Target: an effective hole mass of 0.557 mₑ, within 0.080 mₑ, among 10 crystals that contain tin. Candidates are computed one by one using PBE in GPAW.

The table lists the band gap of each candidate, taken from earlier calculations.

| candidate | structure | band gap (eV) |
|---|---|---|
| ZrHf2Si4SnO16 | Immm | 2.1 |
| Si7GeSn2 | Cm | 0.4 |
| MgSnO3 | R32 | 2.2 |
| Hf2SiSnO8 | Immm | 2.0 |
| SnAs2S4 | Pnma | 0.7 |
| SnSiO3 | cubic perovskite | 0.8 |
| Na2MoSnO6 | R-3 | 2.2 |
| HfSi2Ge2Sn3O16 | Pmm2 | 1.5 |
| HfSi2SnO8 | P-1 | 2.6 |
| Na2Sn2O3 | R-3m | 1.5 |

Earlier results show that, for crystals that contain tin, the effective hole mass is mostly larger when the band gap is larger. This guides which candidate comes next. We start with Na2MoSnO6, which gives 3.047 mₑ. Too high. Next is SnAs2S4, with the smaller band gap of 0.7 eV, giving 1.796 mₑ. Since the value is too high, we pick Si7GeSn2 with its smaller band gap (0.4 eV) and obtain 0.153 mₑ. The search ends without a match. The results so far and the search rule put the wanted band gap between 0.4 eV and 0.7 eV, and no untried candidate falls in that range. The closest result was that of Si7GeSn2, at 0.153 mₑ.